This workflow searches for the strain along [100] under uniaxial stress that brings the minimum direct gap of SiGeO4 (Cmmm) to 3.082 eV (tolerance 0.008 eV). Each run is a WC calculation in ABINIT 10.8.3. The crystal structures were relaxed beforehand with PBEsol. Only the settings -1.5, -0.75, 0, +0.75 and +1.5 % are available for runs in this workflow.

At 0 %, the initial run yields 3.046 eV. The value is below the target. With only one point, the direction is not yet known, so the next run is at +1.5 %, giving 2.967 eV.

The last two runs, joined by a straight line, point to about -0.68 %. Running at the nearest available setting, -0.75 %, gives 3.085 eV. This lies within the tolerance, so the search ends.